The question addressed here is at which strain along [100] under uniaxial stress the volume per atom of Ta3N5 (Cmcm) reaches 12.964 Å³, within 0.010 Å³, and it is answered by r2SCAN calculations in VASP 6.6.1. Calculations are available only at -3, -1.5, 0, +1.5 and +3 %, so the answer can be given only in terms of these settings.

At 0 %, the initial run produces 12.847 Å³. The value obtained so far is too low, and since stretching a crystal usually gives it more volume, the next run was placed at +1.5 %, which gave 12.905 Å³. A linear estimate from the two latest runs gives about +3.0 % for the target, and the nearest available setting, +3 %, produces 12.967 Å³. With this value inside the tolerance, the search is complete, having taken three runs in total.

For reference, the table that follows lists every run discussed so far, arranged in the sequence in which it was performed.

```
strain (%)  volume per atom (Å³)
0                         12.847
1.5                       12.905
3                         12.967
```